Goal: an elastic constant C12 of 81.83 GPa, within 2.00 GPa, among 8 crystals of space group P-43m. Candidates are run singly with PBE in VASP. Earlier calculations give the mean nearest-neighbour distance for each candidate:

| candidate | mean nearest-neighbour distance (Å) |
|---|---|
| In4AsN3 | 2.2826 |
| NbAu3Se4 | 2.5537 |
| Hf3TiO8 | 2.0044 |
| Ga4P3N | 2.1852 |
| B4P3N | 1.7958 |
| Mg4TeSe3 | 2.6337 |
| Al4P3N | 2.1379 |
| In4P3N | 2.3805 |

The choice is guided by earlier results for crystals of space group P-43m: where the mean nearest-neighbour distance is larger, the elastic constant C12 is mostly lower.

The first candidate is Ga4P3N, with an elastic constant C12 of 62.39 GPa.

The value is too low. Hf3TiO8, whose mean nearest-neighbour distance is smaller at 2.0044 Å, gives 148.84 GPa.

Estimating linearly, the target corresponds to a mean nearest-neighbour distance of about 2.1445 Å. Al4P3N, at 2.1379 Å, is run next and gives 72.90 GPa.

The results and the guiding rule place the required mean nearest-neighbour distance between 2.0044 Å and 2.1379 Å, for a target of 81.83 GPa. No remaining candidate has a mean nearest-neighbour distance in that range, so the search ends here. The nearest value obtained was 72.90 GPa, for Al4P3N.